The aim is to identify, from 9 films with (110) faces, a crystal whose ionisation energy equals 5.1 eV with a tolerance of 0.2 eV. Candidates are calculated one after another with HSEsol in VASP 6.6.1. The geometries used here were obtained from earlier relaxations with LDA. The candidates are listed below together with their band gap, as obtained in earlier calculations.

```
candidate	crystal structure	film	band gap (eV)
InSb(110)	zinc blende	18.2 Å	1.1
ScAl2GaN4(110)	–	8 Å, Ga at the surface	2.3
ZnSnSb2(110)	I-42d	4.4 Å	1.0
LuScAl2N4(110)	–	8 Å, Lu at the surface	1.6
SnS2(110)	I-42d	7.6 Å	2.3
YScAl2N4(110)	–	8 Å, Y at the surface	0.9
RbKCl2(110)	P4/mmm	6.3 Å	6.0
SiO2(110)	C222_1	12.9 Å	4.0
ScAlN2(110)	–	8 Å, Sc at the surface	2.5
```

For films with (110) faces, earlier data suggest that the ionisation energy is mostly higher where the band gap is larger, which is used to direct the search.

The first candidate, RbKCl2(110), gives an ionisation energy of 7.0 eV. The result is above the target, so SiO2(110), with a smaller band gap of 4.0 eV, is calculated next and gives 8.0 eV. For SiO2(110), the value departed from the target rather than approaching it, which shows that the band gap is not the sole factor. Further candidates are considered. With the value too high, a smaller band gap is sought, and InSb(110) (1.1 eV) is selected. It returns 4.9 eV. This crystal therefore meets the criterion of 5.1 eV, and the search concludes after three runs.